Our task is to find, among 10 point defects in crystals that contain titanium, a crystal whose change in volume per atom equals 1.14 % within 0.06 %. Calculations with EAM in LAMMPS are carried out for one candidate at a time. The distance to the site's neighbours of each candidate is known from earlier calculations and is listed in the following table.

```
candidate	crystal structure	defect	mean distance to neighbours (Å)
ZrTi2	P-6m2	Ta-doped, cell of 36 atoms	2.961
Ti2PdPt9	P4/mmm	Ag-doped, cell of 24 atoms	2.807
TiTaNi4	F-43m	Zr-doped, cell of 24 atoms	2.840
TiMo7	Cmmm	Ta-doped, cell of 32 atoms	2.735
TiAu4	I4/m	Mo-doped, cell of 30 atoms	2.895
TiNi	P2_1/m	12.5% Ag, −1.5% biaxial strain in the (010) plane	2.743
TiCu4W	F-43m	12.5% Ta	2.863
TiW7	P2/m	Zr-doped, cell of 32 atoms	2.798
TiTaMo6	P4/mmm	Zr-doped, cell of 32 atoms	2.788
Ti3Ni4	R-3	12.5% Pt	2.683
```

For point defects in crystals that contain titanium, earlier results indicate that the change in volume per atom is mostly smaller where the distance to the site's neighbours is larger. The choice of candidate is guided accordingly. We begin with Zr-doped TiTaNi4, for which the calculation gives 0.68 %. Since the value is too low, the next candidate should have a smaller distance to the site's neighbours. We choose Zr-doped TiW7 (2.798 Å), which gives 0.44 %. Contrary to the guide, the value for Zr-doped TiW7 departs from the target. The distance to the site's neighbours does not account for everything, and the search is continued. As the result is too low, we proceed to Ta-doped TiMo7, whose distance to the site's neighbours of 2.735 Å is smaller. The calculation gives 0.04 %. The result for Ta-doped TiMo7 does not follow the expected tendency, moving away from the target. We conclude that the distance to the site's neighbours is not all that counts and carry on. As the result is too low, we proceed to Ti3Ni4 with 12.5% Pt, whose distance to the site's neighbours of 2.683 Å is smaller. The calculation gives 1.17 %. The result matches the target of 1.14 % within the tolerance, so this is the crystal we were looking for.